We search 9 crystals of space group P2 for one with a formation energy of −2.837 eV/atom, allowing 0.100 eV/atom either way. Each candidate is calculated on its own, with PBEsol in VASP.

Here is the volume per atom for each candidate, as found in earlier calculations:

```
candidate   volume per atom (Å³)
SiSn3O8                     10.8
GeSn3O8                     11.3
ZnCdW2Se8                   21.8
Zn2SeS                      18.7
InAu9Sn2                    18.3
VSn3O8                      11.4
Zn6AsP2Br3                  21.3
La2TaNbO8                   13.5
Ti3GeO8                      9.9
```

Earlier results for crystals of space group P2 show that those with a larger volume per atom mostly have a higher formation energy. We use this to guide our choice. We begin with Zn6AsP2Br3, and the result is −0.374 eV/atom. Since the result is too high, the next candidate should have a smaller volume per atom. We take VSn3O8 (11.4 Å³) and get −1.890 eV/atom. To bring the value down, we go to a crystal with a smaller volume per atom: Ti3GeO8, at 9.9 Å³. This gives −2.795 eV/atom. We have found our crystal, so the search is finished.